Finding the strain along [100] under uniaxial stress at which Al3In3Ni4 (P2/m) reaches a target volume per atom

The volume per atom of Al3In3Ni4 (P2/m) depends on the strain along [100] under uniaxial stress. Using PBE in GPAW 26.7.0, we search for the setting that brings it to 15.886 Å³, within 0.020 Å³. Only the settings -2.4, -1.2, 0, +1.2 and +2.4 % can be used in the calculations.

A first calculation is made at 0 %. The result is 16.055 Å³. It is known that stretching a crystal usually gives it more volume. With the present value too high, the search therefore continues with -1.2 %, and the result is 15.968 Å³.

A linear estimate from the last two runs places the target near -2.3 %. We therefore run at -2.4 %, the closest setting available, and obtain 15.886 Å³. With this value the target of 15.886 Å³ is met within the tolerance, and the search is finished.